The task is to locate the biaxial strain in the (001) plane for which the maximum zone-centre phonon frequency without LO shift of SiGe (Pmma) equals 424.9 cm⁻¹, with a tolerance of 0.7 cm⁻¹. All runs use GFN1-xTB in tblite. Calculations are available only at -1, -0.5, 0, +0.5 and +1 %, so the question can be answered only for these settings.

The first run, at 0 %, gives 433.0 cm⁻¹. With the result above the target and no direction yet known, a second run at -0.5 % is needed. It gives 436.7 cm⁻¹. From a straight line through the latest two points, the target is expected at about +1.09 %. The next run therefore uses +1 %, the closest available setting, and yields 424.8 cm⁻¹. In total three runs were needed, as this result falls within the tolerance.